Task: find the pressure that gives HfO2 (P4_2/nmc) a density of 11.17 g/cm³, within 0.02 g/cm³. The answer comes from PET-OMAD-S calculations done in UPET. A run can be set up at 0, 2.5, 5, 7.5 and 10 GPa, but not at any other setting.

A first run at 5 GPa gives 11.01 g/cm³.

The current result is too low, and pressure raises the density. The search therefore continues with 7.5 GPa, which gives 11.13 g/cm³.

The value moved toward the target without reaching it. The next run is further along, at 10 GPa, and gives 11.25 g/cm³.

The target of 11.17 g/cm³ falls between two neighbouring settings, 7.5 GPa and 10 GPa. Neither result is close enough. The closer of the two is 7.5 GPa, which gives 11.13 g/cm³. Drawing a straight line between the results, the target corresponds to about 8.3 GPa.

Below is a summary of all the runs, kept in the order in which they were done.

| pressure (GPa) | density (g/cm³) |
|---|---|
| 5 | 11.01 |
| 7.5 | 11.13 |
| 10 | 11.25 |